Target elastic constant C13: 66 GPa, within 2 GPa. Candidates: 14 crystals of space group P3m1 that contain nitrogen. Calculated one by one, PET-OMat-S+D3(BJ), UPET 0.3.1.

Each candidate already has a calculated formation energy. The values are below.

| candidate | formation energy (eV/atom) |
|---|---|
| InAlN2 | -0.6799 |
| ScAlGaN3 | -1.1883 |
| AlGa2In3N6 | -0.3954 |
| YScInN3 | -1.2854 |
| Sc2Ga3InN6 | -0.7428 |
| ScGaInN3 | -0.6859 |
| Ga3AsN4 | -0.1706 |
| YScGaN3 | -1.3405 |
| GaAlN2 | -1.0801 |
| ZnCdNCl | -0.1955 |
| MgGeN2 | -0.5363 |
| GaInN2 | -0.2594 |
| AlBN2 | -1.0888 |
| Ga2InN3 | -0.3591 |

We pick using a trend seen before in crystals of space group P3m1 that contain nitrogen. Those with a higher formation energy mostly have a lower elastic constant C13. The trend is not assumed beyond crystals of space group P3m1 that contain nitrogen.

Sc2Ga3InN6 first. Result: 92 GPa. Over target, so higher formation energy next. Candidate GaInN2, formation energy -0.2594 eV/atom. Result: 79 GPa. Too high. Next comes Ga3AsN4, whose formation energy is higher at -0.1706 eV/atom. Its result is 66 GPa. This crystal is the one we wanted. Search done after three runs.